A search over thickness of a hydrogen-capped film with (110) faces for a target electron affinity in GeSn (zinc blende)

For GeSn (zinc blende), we look for the thickness of a hydrogen-capped film with (110) faces that gives an electron affinity of 3.76 eV, accepting a deviation of 0.03 eV. The runs are done with GPAW 26.7.0 at the r2SCAN level. Before these calculations, all structures were relaxed with PBEsol. For this question, only the settings 4.3, 6.5, 8.6 and 10.8 Å are open to us in the runs.

Run 1 is made at 6.5 Å. Result: 3.51 eV. The result lies below the target. Since one run gives no direction, we probe at 4.3 Å and get 3.22 eV. That moved away from the target, so the next run is at 10.8 Å, on the other side. Result: 3.77 eV. The result is within the tolerance, which completes the search. In total we made three runs.